# Selecting from crystals that contain carbon a crystal with a wanted band gap

Exercise: which of 12 crystals that contain carbon has a band gap of 1.63 eV, within 0.10 eV? The band gap is calculated with PBE in GPAW with local orbitals, one candidate at a time. Before these calculations, the crystal structures were relaxed with r2SCAN.

Known beforehand is the mean atomic mass of every candidate:

\begin{tabular}{lr}
\hline
candidate & mean atomic mass (u) \\
\hline
SrC2 (I4/mmm) & 37.21 \\
HfNbAlC (P-6m2) & 77.60 \\
GeC (WC type) & 42.32 \\
Ge2C (P3m1) & 52.42 \\
SiC (P6\_3mc) & 20.05 \\
Si2CO6 (C222) & 18.24 \\
GeC (zinc blende) & 42.32 \\
CaC2 (I4/mmm) & 21.37 \\
HfNbAlC (P-3m1) & 77.60 \\
GeC (wurtzite) & 42.32 \\
MgC2 (I4/mmm) & 16.11 \\
GeC (Pm) & 42.32 \\
\hline
\end{tabular}

Guide: in earlier results for crystals that contain carbon, the band gap is mostly smaller where the mean atomic mass is higher.

Calculating Si2CO6 first yields a band gap of 6.25 eV. To bring the value down, we choose a higher mean atomic mass. HfNbAlC (P-6m2) has 77.60 u and gives 0.00 eV. The result is below the target, so we move to a lower mean atomic mass and take Ge2C, at 52.42 u. Result: 0.00 eV. This is too low, so a crystal with a lower mean atomic mass comes next: SrC2, with a mean atomic mass of 37.21 u. It gives 1.71 eV. This is the crystal sought, found after four runs.